One candidate at a time, the elastic constant C12 of 11 crystals of space group P-42m is calculated with PET-OMat-S in UPET until one lies within 4.0 GPa of 84.5 GPa.

Listed below is the volume per atom of every candidate, as obtained in earlier calculations.

| candidate | volume per atom (Å³) |
|---|---|
| Zn3Al5Au4 | 18.76 |
| In4SbAs2P | 30.50 |
| Mn4H5 | 7.61 |
| AlGa2AsN4 | 12.46 |
| Si14SnPb | 22.27 |
| ScGaB2N4 | 9.16 |
| GeSnC6 | 9.59 |
| Zn2CdHgS4 | 23.18 |
| MgCdCu4Sn2S8 | 21.37 |
| CaCdCu4Sn2S8 | 22.19 |
| ScAl2GaN4 | 11.91 |

In earlier results for crystals of space group P-42m, the elastic constant C12 is mostly lower where the volume per atom is larger. This is used to choose the next candidate.

1. A first calculation, for ScGaB2N4, yields an elastic constant C12 of 161.4 GPa.
2. With the result too high, Si14SnPb is chosen for its larger volume per atom of 22.27 Å³. It yields 52.3 GPa.
3. Drawing a straight line through the two latest results gives a volume per atom of about 18.40 Å³. Among the remaining crystals, Zn3Al5Au4 (18.76 Å³) is nearest, with a result of 84.6 GPa.

Thus the crystal being looked for is found after three runs.